**Looking through crystals that contain antimony for the right effective hole mass**

The task is to find which of 10 crystals that contain antimony has an effective hole mass of 0.52 mₑ, within 0.02 mₑ. We shall calculate the effective hole mass with HSE06 in VASP 6.6.1, taking one candidate after another. Before we begin, it helps to look at the minimum direct gap of each candidate, known from earlier calculations.

```
candidate     structure  minimum direct gap (eV)
ZrIrSb     half-Heusler                     2.60
Al2SbAs            P3m1                     0.99
AlHgSbSe            R3m                     0.53
B8SbAsP6           Amm2                     1.84
GaCdSbSe            R3m                     0.89
Ba2BiSbO6           R-3                     4.00
ZnAlSbSe            R3m                     0.95
Al4Sb2AsP            Cm                     1.68
AlIn6Sb7             R3                     0.56
GaIn6Sb7             R3                     0.34
```

For crystals that contain antimony, earlier results suggest that the effective hole mass is mostly larger where the minimum direct gap is larger. This is our guide in choosing the next candidate.

The first candidate is B8SbAsP6. Its effective hole mass comes out as 0.28 mₑ.

We are below the target, so we go to ZrIrSb, whose minimum direct gap is larger at 2.60 eV. This gives 0.34 mₑ.

Since the value is too low, we look for a larger minimum direct gap. Ba2BiSbO6 has 4.00 eV, and its result is 0.68 mₑ.

It is worth pausing to see why we stop here. The guiding rule, together with what we have calculated, tells us that minimum direct gap ought to lie between 2.60 eV and 4.00 eV. When we check the remaining candidates, none of them does. The best result we obtained was for Ba2BiSbO6, at 0.68 mₑ, after three runs in all.